# Which share of As replaced by P brings Zn2Sn2SbAs3 (C2) to the target lattice parameter c?

At which share of As replaced by P does the lattice parameter c of Zn2Sn2SbAs3 (C2) come to 7.237 Å, within 0.008 Å? We answer this with SevenNet-0 calculations in SevenNet 0.13.0. Calculations are only available at the following settings: 0, 33.3, 66.7, 83.3 and 100 %.

We start at 33.3 %, which gives 7.280 Å. We are above the target but do not yet know which way to go, so we also run at 66.7 %. That gives 7.236 Å. That is within the tolerance, so the search stops here.